# A target volume per atom among crystals of four elements

Using VASP 6.6.1 with r2SCAN0, volume per atom is calculated candidate by candidate to find which of 13 crystals of four elements reaches 28.384 Å³ within 0.300 Å³.

The table below lists the known mean atomic mass of every candidate.

| candidate | structure | mean atomic mass (u) |
|---|---|---|
| AlInAsP | P3m1 | 61.9 |
| Li2HgSiSe4 | I-42m | 69.8 |
| ZnSiSbAs | I2_12_12_1 | 72.5 |
| AlInSbAs | P3m1 | 84.6 |
| In2CuAgSe4 | I-4 | 89.6 |
| HfBeAg2S4 | I-42m | 66.4 |
| Au2HgSiSe4 | I-42m | 117.3 |
| Cu2HgSiSe4 | I-42m | 84.0 |
| MgBeCd2Te4 | P3m1 | 96.1 |
| MgZn2BeTe4 | P3m1 | 84.3 |
| Mg2GaIn3O8 | R-3m | 42.2 |
| InCdAsS | R3m | 83.6 |
| ZnSiSbP | I2_12_12_1 | 61.5 |

For crystals of four elements, earlier results show that a higher mean atomic mass mostly goes with a larger volume per atom. This trend guides the choice of the next candidate.

The first candidate, ZnSiSbP, gives a volume per atom of 22.683 Å³. Next is AlInSbAs, whose mean atomic mass of 84.6 u is higher. Its result is 28.299 Å³. With this, the crystal sought is found after two runs.